This entry records a search among 9 point defects in crystals that contain tin for one with a change in volume per atom of -0.49 %, within 0.10 %. Candidates are calculated one after another with vdW-DF-C09, using SIESTA.

The distance to the site's neighbours of each candidate, known from earlier calculations, is listed below.

| candidate | crystal structure | defect | mean distance to neighbours (Å) |
|---|---|---|---|
| Zn2SiSnN4 | Pc | 25% Al | 1.9005 |
| BaSnF4 | P4/nmm | In-doped, cell of 24 atoms | 2.2148 |
| ZrSnS4 | P3m1 | 4.17% As | 2.6810 |
| SnO2 | Pa-3 | Ta-doped, cell of 24 atoms | 2.0153 |
| SiGe5Sn2 | P3m1 | 25% In | 2.6220 |
| Sn2H2S | C2/m | F-doped, cell of 30 atoms | 3.0022 |
| Si5GeSn4 | Cm | 25% Sb | 2.6732 |
| SnS2 | I4_1/amd | Rh-doped, cell of 24 atoms | 2.3869 |
| Sn2TeSeS2 | P3m1 | In-doped, cell of 24 atoms | 2.7170 |

Among point defects in crystals that contain tin, a larger distance to the site's neighbours has mostly gone with a smaller change in volume per atom in earlier results. The search uses this to pick the next candidate. First, Zn2SiSnN4 with 25% Al is calculated: 0.75 %. The value is above the target. The next candidate has a larger distance to the site's neighbours: In-doped BaSnF4, at 2.2148 Å, which gives -0.53 %. With this result the crystal sought has been found, and the search ends.